### The biaxial strain in the (001) plane at which Al2Ag2SeS3 (C2) attains a prescribed band gap

The band gap of Al2Ag2SeS3 (C2) is to be brought to 1.433 eV, within 0.010 eV, by choosing the biaxial strain in the (001) plane. Calculations use LDA in GPAW 26.7.0. Before these calculations, the structures were relaxed with PBEsol. Only the settings -3, -1.5, 0, +1.5 and +3 % are available for calculation.

Starting at 0 %, the result is 1.508 eV. The result is above the target. A second run at -1.5 % is needed to find the direction. It gives 1.573 eV.

A linear estimate gives about +1.7 %. The nearest setting that can be used is +1.5 %. It gives 1.439 eV. This result matches the target of 1.433 eV within the tolerance. The search ends here, after three runs.

The runs described above are summarized below in the order in which they were performed.

| strain (%) | band gap (eV) |
|---|---|
| 0 | 1.508 |
| -1.5 | 1.573 |
| 1.5 | 1.439 |